This section describes a search among 10 crystals of four elements for a band gap of 3.29 eV, with a tolerance of 0.10 eV. Calculations are performed with TASK in GPAW, one candidate at a time. Prior to these calculations, all structures were relaxed with PBEsol. Known values of the mean atomic mass for the candidates are collected in the table below.

```
candidate           mean atomic mass (u)
Cs2NaInF6 (Fm-3m)                   51.8
HfTiPb2O6 (R3m)                     73.7
ZrSiGe2O8 (P2/m)                    32.7
SrCdAsBr (Pmm2)                     88.7
Sr2ZrHfO6 (P4/mmm)                  54.1
Sr2ZrTiO6 (Fm-3m)                   41.0
Ba2HfTiO6 (Fm-3m)                   59.7
ZrHfPb2O6 (P4mm)                    78.0
MnZn3Te3Se (Amm2)                   89.1
MgZnCdTe3 (P3m1)                    97.5
```

Candidates are selected using a trend found in earlier results for crystals of four elements: those with a higher mean atomic mass mostly have a smaller band gap. For SrCdAsBr, the first candidate, the calculated band gap is 0.80 eV. The last result falls short of the target. A candidate with a lower mean atomic mass is therefore calculated: Ba2HfTiO6 (59.7 u), which yields 3.35 eV. This is within the tolerance around the target of 3.29 eV, so this crystal is the one sought. The search is ended after two runs.